Goal: the pressure at which Si3GeO8 (P3) has a density of 2.771 g/cm³, within 0.010 g/cm³. Calculations with r2SCAN+D3(BJ) in VASP 6.6.1. Settings other than 0, 1.5, 3 and 6 GPa cannot be run.

Run 1, at 0 GPa, gives 2.477 g/cm³. Because pressure raises the density and the current value is too low, 1.5 GPa is tried next. It gives 2.566 g/cm³. A straight line through the last two results points to about 5.0 GPa. 6 GPa is the nearest setting and gives 2.766 g/cm³. This is within tolerance, and the search ends after three runs.

All runs above are tabulated here in order of execution.

| pressure (GPa) | density (g/cm³) |
|---|---|
| 0 | 2.477 |
| 1.5 | 2.566 |
| 6 | 2.766 |